This search concerns PtSe2 (CdI2 type). We want the strain along [0001] under uniaxial stress at which its density is 10.003 g/cm³, within 0.010 g/cm³. All runs use PBE+D3(BJ) in VASP 6.6.1. Only the settings -2, -1, 0, +1 and +2 % can be used for the runs.

At 0 %, the first run gives 9.872 g/cm³. The value so far is too low. Since stretching a crystal usually lowers its density, we move to −2 %. It gives 10.001 g/cm³. That meets the target of 10.003 g/cm³. No more runs are needed.